Target: a Fermi velocity of 8.5 ×10⁵ m/s, within 0.3 ×10⁵ m/s. Candidates: 11 crystals of space group Pmm2. Each is calculated in turn with LDA in Quantum ESPRESSO. The crystal structures had been relaxed with PBE before these calculations. The mean atomic mass is available for all candidates. The table shows it.

\begin{tabular}{lr}
\hline
candidate & mean atomic mass (u) \\
\hline
Ti2CN & 30.44 \\
Mn2CrCo & 55.20 \\
CdAg2Pb & 133.84 \\
InCdAg2 & 110.74 \\
TlCdAg2 & 133.13 \\
AlGaBiN & 79.92 \\
TaSiSnC & 84.94 \\
CoNiCu2 & 61.18 \\
Mn2CoNi & 56.88 \\
InBSbAs & 80.58 \\
RuWCN & 77.73 \\
\hline
\end{tabular}

Earlier results for crystals of space group Pmm2 show a trend. Those with a higher mean atomic mass mostly have a higher Fermi velocity. This guides the choice of candidates. The search starts with RuWCN. The calculated Fermi velocity is 3.0 ×10⁵ m/s. Since the value is too low, CdAg2Pb follows. Its mean atomic mass of 133.84 u is higher. The calculation gives 8.7 ×10⁵ m/s. This crystal matches the target of 8.5 ×10⁵ m/s. The search is complete after two runs.